# Lattice parameter c of TiMo2 (Fmmm) and the share of Ti replaced by Zr required for a given value

The task is to find the share of Ti replaced by Zr at which TiMo2 (Fmmm) has a lattice parameter c of 13.6137 Å, to within 0.0030 Å. The answer is sought through EAM calculations in LAMMPS. Only the settings 0, 8.33, 12.5 and 25 % may be used for the runs.

At 12.5 %, the starting point, the result is 13.6072 Å. The result lies below the target. To learn which way to go, a second calculation is made at 0 %, giving 13.5828 Å. The last step went the wrong way, so the next run is at 25 %, on the other side. It gives 13.6215 Å. The target of 13.6137 Å lies between the results for 12.5 % and 25 %, which are neighbouring settings, but neither falls within the tolerance. The closer of the two is 12.5 %, at 13.6072 Å. A linear interpolation between them reaches the target at about 18.2 %.